### Finding the biaxial strain in the (0001) plane for a target strain normal to the plane in KNbO3 (R3m)

This run series determines the biaxial strain in the (0001) plane at which the strain normal to the plane of KNbO3 (R3m) reaches 0.661 %, within 0.100 %. Each run is a PBEsol calculation in the unnamed plane-wave code. The available settings are limited to -2, -1, +1 and +2 %.

At +1 %, the first run gives -0.585 %. The value so far is too low. Since a crystal that is stretched in a plane usually gets thinner across it, the next setting is taken from the side this points to. That setting is -2 %. It gives 1.376 %. A linear estimate from the last two runs puts the target near -0.9 %. The closest setting that can be used is -1 %. It gives 0.651 %. The result is close enough to the target. The search finishes after three runs.